## The pressure at which BaTiO3 (R3m) reaches a target minimum direct gap

We look for the pressure that brings the minimum direct gap of BaTiO3 (R3m) to 2.25 eV within 0.03 eV, using PBEsol in GPAW 26.7.0. Only 0, 4, 8 and 16 GPa are available as settings for the runs.

We begin with 0 GPa. The result is 2.54 eV. The run at the extreme setting returns a value above the target. This leaves settings on one side only, and the next candidate there is 8 GPa. It yields 1.98 eV. The last two runs, joined by a straight line, reach the target near 4.1 GPa. The run at 4 GPa, the nearest setting, returns 2.25 eV. This matches the target 2.25 eV within the tolerance, so no further run is needed. The search uses three runs.

All runs from the steps above appear below, in the order of calculation.

| pressure (GPa) | minimum direct gap (eV) |
|---|---|
| 0 | 2.54 |
| 8 | 1.98 |
| 4 | 2.25 |